Which of 15 point defects in crystals that contain gallium had a maximum gap near the Fermi level of 0.96 eV, within 0.10 eV? To find out, we calculated the maximum gap near the Fermi level of one candidate at a time, using r2SCAN+D3(BJ) in the unnamed plane-wave code. For each candidate, the distance to the site's neighbours was available from earlier calculations, and we gathered these values into the table below.

| candidate | crystal structure | defect | mean distance to neighbours (Å) |
|---|---|---|---|
| GaSb | zinc blende | Zr-doped, cell of 32 atoms | 2.803 |
| GaSe | P-6m2 | Co-doped, cell of 32 atoms | 2.364 |
| Al3Ga5Se4S4 | P3m1 | P-doped, cell of 48 atoms | 2.309 |
| Al7GaP8 | Pm | Ge-doped, cell of 32 atoms | 2.429 |
| ZnGa2S4 | P-42m | Ag-doped, cell of 28 atoms | 2.461 |
| YGaO3 | P6_3cm | Ge-doped, cell of 30 atoms | 1.931 |
| AlGa3O6 | R3 | Zn-doped, cell of 40 atoms | 2.047 |
| GaIn2Se3 | P1 | Ge-doped, cell of 36 atoms | 2.582 |
| GaCd2AgTe4 | I-42m | Sn-doped, cell of 32 atoms | 2.897 |
| GaP | zinc blende | Re-doped, cell of 32 atoms | 2.286 |
| Ga3In3Te4Se2 | Cm | As-doped, cell of 36 atoms | 2.543 |
| Ga2SnI6 | R3 | In-doped, cell of 36 atoms | 3.190 |
| Ga2SbAs | Pmm2 | 8.33% Sn | 2.595 |
| GaN | zinc blende | V-doped, cell of 32 atoms | 1.969 |
| ZnGa2O4 | spinel | As-doped, cell of 28 atoms | 2.123 |

Our choice was guided by earlier results for point defects in crystals that contain gallium. In those, a larger distance to the site's neighbours had mostly come with a smaller maximum gap near the Fermi level.

We started with Ga2SbAs with 8.33% Sn. Its maximum gap near the Fermi level was 0.31 eV.

Too low. We moved to a crystal with a smaller distance to the site's neighbours and chose Co-doped GaSe, at 2.364 Å. Its result was 0.30 eV.

Here the rule of thumb failed: the result for Co-doped GaSe was further from the target than before. Other things besides the distance to the site's neighbours played a part, so we went on. Since the value was too low, the next candidate needed a smaller distance to the site's neighbours. We took Zn-doped AlGa3O6 (2.047 Å), which gave 3.95 eV.

A straight line through the last two results gave about 2.307 Å for the distance to the site's neighbours we needed. The closest candidate still available was P-doped Al3Ga5Se4S4, at 2.309 Å, and it gave 0.67 eV.

We drew a straight line through the last two results. It reached the target at a distance to the site's neighbours of about 2.286 Å, so we took Re-doped GaP, the closest remaining candidate at 2.286 Å. It gave 0.95 eV.

That was close enough, and we had found the crystal we were after.